Calculations with PBEsol+D3 in SIESTA serve to locate the strain along [11-20] under uniaxial stress at which Ga2In2Se3S (P3m1) reaches a density of 5.158 g/cm³, within 0.005 g/cm³. Only the settings -3, -2, -1 and 0 % were available for the runs.

With the setting at 0 %, the first result is 5.147 g/cm³. The value so far is too low. Since stretching a crystal usually lowers its density, the next setting is -2 %, which gives 5.201 g/cm³.

The runs at -2 % and 0 % lie on either side of the target, so -1 % is chosen next. The result is 5.173 g/cm³. No available setting reaches the target of 5.158 g/cm³ within the tolerance. It lies between the results for the neighbouring settings -1 % and 0 %, but neither comes close enough. The closest is 0 %, with 5.147 g/cm³, and a straight line between the two results reaches 5.158 g/cm³ at about -0.4 %.

The complete set of runs, in the order in which they were made, is given in the table below.

```
strain (%)	density (g/cm³)
0	5.147
-2	5.201
-1	5.173
```